I want to find the biaxial strain in the (0001) plane at which MoN (P6_3mc) has a density of 8.876 g/cm³, to within 0.020 g/cm³. The runs use r2SCAN in VASP. The calculations can be set up at -1.5, -0.75, 0, +0.75 and +1.5 %, and at no other settings.

The first run, at 0 %, gives 9.049 g/cm³. The value so far is too high. Since stretching a crystal usually lowers its density, the next run moves to +0.75 %, which gives 8.955 g/cm³. From the last two runs, a linear estimate gives +1.38 %. The closest setting available is +1.5 %, and it gives 8.863 g/cm³. This lies within the tolerance of the target, so the search ends here.